## The biaxial strain in the (0001) plane at which Cs4TaBiCl12 (R-3m) reaches a desired effective hole mass

This search asks which biaxial strain in the (0001) plane gives Cs4TaBiCl12 (R-3m) an effective hole mass of 3.30 mₑ, to within 0.02 mₑ. Each step is a WC calculation in PySCF. The structures come from an earlier relaxation with PBE. Only the settings -1, -0.5, 0, +0.5 and +1 % are available for calculation.

The first run, at 0 %, gives 3.41 mₑ. That is too high, and one run does not show which way to go, so we try +0.5 %. It gives 3.50 mₑ.

Fitting a straight line to the last two runs, we expect the target at about -0.61 %. The run at -0.5 %, the nearest setting, returns 3.30 mₑ. The value falls inside the tolerance around the target, which ends the search after three runs.

For reference, the table gathers all of these runs in the order they happened.

```
strain (%)  hole mass (mₑ)
0                     3.41
0.5                   3.50
-0.5                  3.30
```